## Search of films with (100) faces for a crystal of given minimum direct gap

Using r2SCAN in VASP, I calculate the minimum direct gap of one candidate at a time, looking among 12 films with (100) faces for a value of 0.58 eV within 0.10 eV. I start from the mean nearest-neighbour distances of the candidates, which earlier calculations provide:

| candidate | crystal structure | film | mean nearest-neighbour distance (Å) |
|---|---|---|---|
| InI(100) | Cmcm | 7.1 Å | 3.110 |
| Ga2In3P5(100) | I-4m2 | 4.0 Å | 2.387 |
| HfSnO4(100) | Cmmm | 13.5 Å | 2.020 |
| Ga3Sb2P(100) | Imm2 | 8.3 Å | 2.444 |
| SiGeO4(100) | Cmmm | 12.3 Å | 1.766 |
| AlInAs2(100) | Pmn2_1 | 6.2 Å | 2.486 |
| SrZnAsF(100) | P4/nmm | 6.1 Å | 2.421 |
| Ga2AsN(100) | Pmn2_1 | 7.1 Å | 2.037 |
| Al2O3(100) | C2/m | 5.7 Å | 1.781 |
| Cd5SeS4(100) | Imm2 | 4.2 Å | 2.478 |
| NaCuSe(100) | P4/nmm | 10.1 Å | 2.567 |
| CdSeO4(100) | Pmn2_1 | 13.1 Å | 1.751 |

I rely on a trend from earlier results for films with (100) faces: those whose mean nearest-neighbour distance is larger mostly have a minimum direct gap that is smaller. Starting with Ga3Sb2P(100), I obtain 1.18 eV. That is too high, so I turn to a crystal with a larger mean nearest-neighbour distance: AlInAs2(100), at 2.486 Å. It gives 0.91 eV. The result is above the target. Next is NaCuSe(100), whose mean nearest-neighbour distance is larger at 2.567 Å. It gives 0.52 eV. The result is close enough to 0.58 eV. I take this crystal as the answer.